Our goal: tune the share of In replaced by Ga until the band gap of InS (Pnnm) comes to 0.8 eV, to within 0.1 eV. Each run is a PBEsol calculation done in GPAW. Keep in mind that runs are possible only at 0, 25, 50, 75 and 100 %, and at no other setting.

At 100 %, our first calculation comes out at 2.0 eV. Since the first run sat at one end of the range and its value was already too high, there is only one direction left to go. So we move to 75 %, which gives 1.7 eV. The linear estimate from the last two runs is about 0 %. We take 0 %, the nearest setting we have, which gives 0.8 eV. That falls within the tolerance, so we are done.